This section searches 8 crystals that contain molybdenum for one with a mean nearest-neighbour distance of 2.102 Å, within 0.020 Å, calculating one candidate at a time with MACE-MPA-0 in MACE. The mean atomic mass, already known, is listed for each candidate below.

```
candidate            mean atomic mass (u)
TiCo2MoSi2 (Pmn2_1)                 52.98
VMoN2 (R-3m)                        43.73
Hf2Mo2CN (Cmmm)                     95.82
TiTaCo9Mo (P4mm)                    71.26
Zr3Ru2MoSi3 (Amm2)                  72.89
Nb2Ru9Mo (P4/mmm)                   99.28
Nb3CrMoN5 (P3m1)                    49.67
TiTaMo2 (C2/m)                     105.18
```

Guiding the choice is a trend seen in earlier results for crystals that contain molybdenum: a higher mean atomic mass mostly goes with a larger mean nearest-neighbour distance. First comes TiTaMo2, whose mean nearest-neighbour distance comes out as 2.714 Å. The next candidate, VMoN2, has a lower mean atomic mass (43.73 u), as the last result was too high. It gives 2.096 Å. The target of 2.102 Å is met within the tolerance by this crystal, and no further candidates are needed.